We are given 13 crystals that contain silicon. We look for one whose volume per atom equals 16.87 Å³ to within 0.60 Å³. Each candidate is calculated separately with MACE-MPA-0 in MACE. We already have the mean atomic mass for each crystal. It is shown in the table.

| candidate | mean atomic mass (u) |
|---|---|
| SiGe4Pb3 (P3m1) | 117.53 |
| Si9Ge5 (R3m) | 43.99 |
| TiTaPd2Si4 (Pm) | 69.25 |
| Si5Ge2 (Cm) | 40.81 |
| SiGe8Sn3 (P31m) | 80.44 |
| HfSi2 (P6/mmm) | 78.22 |
| VCo3Ni2SiGe2 (Pm) | 57.61 |
| SnSiO4 (P2_1) | 35.13 |
| Si5PbN8 (R-3m) | 32.83 |
| VSi4C5 (Imm2) | 22.33 |
| Ta3Nb3Si4 (Amm2) | 93.39 |
| VCo2NiSi2 (Pmn2_1) | 47.28 |
| ZnAg2SiSe2S2 (C2) | 66.41 |

Earlier results for crystals that contain silicon show a trend. Those with a higher mean atomic mass mostly have a larger volume per atom. We use this to guide the choice. We start with TiTaPd2Si4. The calculation gives 14.84 Å³. Too low. Next comes HfSi2, with a higher mean atomic mass of 78.22 u. It yields 16.86 Å³. The result agrees with the target 16.87 Å³ within the tolerance. The search ends with this crystal after two runs.